Adjustment of the mean nearest-neighbour distance of AlN (wurtzite) by biaxial strain in the (11-20) plane

The question addressed here is what biaxial strain in the (11-20) plane gives AlN (wurtzite) a mean nearest-neighbour distance of 1.876 Å, within 0.001 Å. It is answered by a sequence of PET-OMAD-S calculations in UPET. Calculations are available only at the following settings: -2.4, -1.6, -0.8 and 0 %.

The first run, at 0 %, gives 1.892 Å. So far the result is too high. It is known that stretching a crystal usually moves its atoms apart. The search therefore moves to -1.6 %, which yields 1.876 Å. The deviation from the target is within the tolerance, and the search stops here.